### How I found the strain along [111] under uniaxial stress for a chosen transverse strain in In (bcc)

The question is at which strain along [111] under uniaxial stress the transverse strain of In (bcc) reaches -1.0 %, within 0.1 %. I answered it with SevenNet-l3i5 calculations in SevenNet. My runs are limited to -2, -1, +1 and +2 %, with nothing in between.

My first run was at -1 %, which gives 0.5 %.

The current value is too high. I went to +1 % because a crystal that is stretched in one direction usually shrinks across it, and that run returned -0.5 %.

Linearly, the last two runs point to about +2.0 %. I used +2 %, the nearest available setting, which comes out at -1.0 %.

That falls inside the tolerance, and the search took three runs in total.